This section asks one question. What strain along [0001] under uniaxial stress gives Si3Ge (P3m1) a transverse strain of -0.32 %, within 0.03 %? Runs with Tersoff in LAMMPS settle it. The calculations can be done at -1.6, -0.8, +0.8 and +1.6 % only.

The search begins at -1.6 %, with a result of 0.32 %. The value so far is too high. It is known that a crystal that is stretched in one direction usually shrinks across it. The next run therefore used +0.8 % and gave -0.16 %.

A straight line through the last two runs reaches the target at about +1.60 %. The nearest available setting is +1.6 %. It gives -0.31 %. This meets the target of -0.32 % within the tolerance. The search ends after three runs.